The question is at which shear strain between [001] and [110] the mean nearest-neighbour distance of MgSe (zinc blende) reaches 2.567 Å, within 0.001 Å. I answered it with mBEEF calculations in VASP. Only the following settings are available for the runs: 0, +1.12, +2.25 and +3.38 %.

Starting at 0 %, the run gives 2.571 Å. Too high on the first try, and that try was already at one end of the range. So the remaining candidates all lie on one side, and the next run uses +2.25 %, giving 2.563 Å. Fitting a straight line to the last two runs suggests +1.1 %. The closest setting on offer is +1.12 %, and the result is 2.567 Å. That is within the tolerance, so the search stops here.